The aim is to find, among 10 crystals of space group I4/mmm, a crystal whose volume per atom is 6.2 Å³ to within 0.5 Å³. Each candidate is calculated in turn with PBEsol using VASP. The mean atomic mass is already known for every candidate and is listed below.

| candidate | mean atomic mass (u) |
|---|---|
| Ge2SnSe3 | 83.48 |
| C | 12.01 |
| BaLi2Ta2O7 | 52.09 |
| Ni8Cu2Ag2SnSb3 | 81.02 |
| Cs2AlInBr4Cl2 | 79.81 |
| Ag2Sb2TeSe3 | 102.97 |
| BaAu2Se2 | 137.84 |
| Zr4NbN5 | 52.78 |
| MgHg2 | 141.83 |
| TiNbAl12W2 | 52.01 |

Earlier results for crystals of space group I4/mmm show that those with a higher mean atomic mass mostly have a larger volume per atom, which helps guide the choice of the next candidate.

The search begins with Ge2SnSe3, for which the volume per atom is 23.2 Å³. The result is too high, so a crystal whose mean atomic mass is lower comes next. That is TiNbAl12W2 (52.01 u), which gives 15.2 Å³. Following a linear estimate based on the last two results, a mean atomic mass near 16.61 u should hit the target. Among the candidates left, C (12.01 u) is nearest and gives 5.9 Å³. This is the one we were after, which ends the search after three runs.